**Finding the strain along [0001] under uniaxial stress that gives MgBe2N2 (P-3m1) the wanted lattice thermal conductivity at 300 K**

At which strain along [0001] under uniaxial stress does the lattice thermal conductivity at 300 K of MgBe2N2 (P-3m1) reach 35.7 W/(m K), within 0.3 W/(m K)? We answer this with PET-MAD-S 1.6 calculations in UPET. Only -1, -0.5, 0, +0.5 and +1 % are available as settings for the runs.

The first run, at 0 %, gives 37.3 W/(m K). The value is too high. With only one run we cannot tell the direction, so a second run at +1 % follows and gives 33.5 W/(m K). A straight line through the last two runs reaches the target at about +0.42 %. The nearest available setting is +0.5 %, which gives 35.5 W/(m K). With this result inside the tolerance, the search is complete.